**A crystal with the wanted ionisation energy among films with (110) faces**

We go through 12 films with (110) faces one at a time, computing the ionisation energy with LDA in GPAW 26.7.0, until one lands within 0.10 eV of 4.27 eV. Before these calculations, another method, PBEsol, relaxes the crystal structures. Earlier calculations give the band gap for each candidate, listed in the table below.

| candidate | crystal structure | film | band gap (eV) |
|---|---|---|---|
| Cd2As2O7(110) | C2/m | 16.4 Å | 1.71 |
| GaAlAs2(110) | Pmn2_1 | 3.6 Å | 0.29 |
| AgGaS2(110) | I-42d | 12.0 Å | 1.52 |
| Hg2SeS(110) | Pmc2_1 | 11.0 Å | 0.40 |
| ZnS(110) | zinc blende | 7.6 Å | 2.41 |
| BaTe(110) | – | 10 Å, Ba at the surface | 1.44 |
| MgWO4(110) | I4_1/amd | 9.5 Å | 3.71 |
| SiGeO4(110) | I4_1md | 8.6 Å | 2.91 |
| K2Tl3I5(110) | – | 15 Å, K at the surface | 1.76 |
| SnPbTe2(110) | – | 10 Å, Sn at the surface | 0.23 |
| ZnSe(110) | – | 8 Å, Se at the surface | 1.86 |
| Li3Cu2I5(110) | – | 10 Å, Cu at the surface | 1.48 |

Within films with (110) faces, earlier results show that a larger band gap mostly means a higher ionisation energy. The search relies on this rule for these crystals only. We begin the search at ZnS(110), which yields 6.31 eV. We need a lower value and turn to Hg2SeS(110), with a smaller band gap of 0.40 eV. It returns 5.61 eV. Above target, so a smaller band gap is next: SnPbTe2(110) (0.23 eV) gives 4.33 eV. This crystal fits 4.27 eV, so the search closes after three runs.